**Finding the biaxial strain in the (001) plane that gives Ca2GeO4 (I4/mmm) its target minimum direct gap**

We want the biaxial strain in the (001) plane at which the minimum direct gap of Ca2GeO4 (I4/mmm) comes to 3.71 eV, give or take 0.02 eV. Calculations with PBEsol in Quantum ESPRESSO should tell us. For this study, runs are limited to -1.5, -0.75, 0, +0.75 and +1.5 %, with nothing in between.

We start at 0 % and get 3.78 eV. That is too high, and one run does not show which way to move, so the second run goes at −0.75 %. It gives 3.85 eV.

From the last two runs, a linear estimate lands at about +0.75 %. The closest setting we can use is +0.75 %. Result: 3.70 eV. Done. At +0.75 % the result is 3.70 eV, close enough to 3.71 eV, and it took three runs.